Target: a uniaxial stress of -4.708 GPa for SrCaZrTiO6 (P4/n), within 0.600 GPa. The strain along [110] under uniaxial stress is varied. Runs use PET-OMat-S in UPET. Runs are available only at -2.4, -1.2, +1.2 and +2.4 %.

Starting at +1.2 % gives 2.718 GPa. So far the value is too high. The search moves to -2.4 % because more stretching needs more tensile stress. Result: -6.201 GPa. The results at -2.4 % and +1.2 % bracket the target. The next run is at -1.2 %, which lies between. Result: -3.013 GPa. The search ends without a match. -2.4 % and -1.2 % are neighbours, and -4.708 GPa falls between their results. Neither is close enough. Closest: -2.4 % at -6.201 GPa. Linear interpolation puts the target near -1.8 %.